## Screening crystals of four elements for a chosen maximum zone-centre phonon frequency without LO shift

The task is to find which of 13 crystals of four elements has a maximum zone-centre phonon frequency without LO shift of 796 cm⁻¹, within 20 cm⁻¹. The maximum zone-centre phonon frequency without LO shift is calculated one candidate at a time with MACE-MPA-0+D3(BJ) in MACE 0.3.16. The table below lists the mean nearest-neighbour distance for each candidate, as known from earlier calculations.

| candidate | structure | mean nearest-neighbour distance (Å) |
|---|---|---|
| Ca2ZrTiO6 | P4/mmm | 2.12 |
| Ba2ScBiO6 | R-3 | 2.25 |
| SrCaZr2O6 | P4mm | 2.14 |
| Cd3Hg3Se5S | P3m1 | 2.64 |
| Y2ScInN4 | P2/m | 2.33 |
| LaNb2AlO8 | C2 | 1.93 |
| TiPbSeO2 | P4/mmm | 2.27 |
| GaIn2Se2S | Cm | 2.54 |
| MgCdSeS | R3m | 2.50 |
| YSc2Al2N5 | R3m | 2.17 |
| MgZn2Sn3O6 | Pm | 2.03 |
| ScAlGa2O6 | Cm | 1.91 |
| Zn2Be3Cd2Se7 | R3m | 2.33 |

Among crystals of four elements, a larger mean nearest-neighbour distance has mostly gone with a lower maximum zone-centre phonon frequency without LO shift in earlier results. I used that to guide the choice.

The first candidate is YSc2Al2N5, and its maximum zone-centre phonon frequency without LO shift comes out at 709 cm⁻¹. Since the value falls short, the next candidate is Ca2ZrTiO6, whose mean nearest-neighbour distance of 2.12 Å is smaller. The result is 834 cm⁻¹. From a linear estimate based on the last two results, a mean nearest-neighbour distance of about 2.14 Å is needed. Among the remaining crystals SrCaZr2O6, at 2.14 Å, is nearest to that. It gives 781 cm⁻¹. That does it: SrCaZr2O6 gives 781 cm⁻¹, within range of 796 cm⁻¹, after three runs in total.